At what thickness of a film with (11-20) faces does the electron affinity of GaAlN2 (P3m1) come to 3.429 eV, within a tolerance of 0.010 eV? This is settled by calculations at the RPBE level in GPAW. Structural relaxation had been carried out in advance with PBE. Calculations are, however, available only at 4.8, 6.3, 7.9 and 9.5 Å, so the answer must be drawn from these settings alone.

We begin at 4.8 Å, which gives 3.713 eV.

7.9 Å is taken next, because the first run, made at the outermost setting, returned a value that was too high and so left only one direction open. The value at 7.9 Å is 3.433 eV.

The target of 3.429 eV is thereby met to within the tolerance, and the search stops here.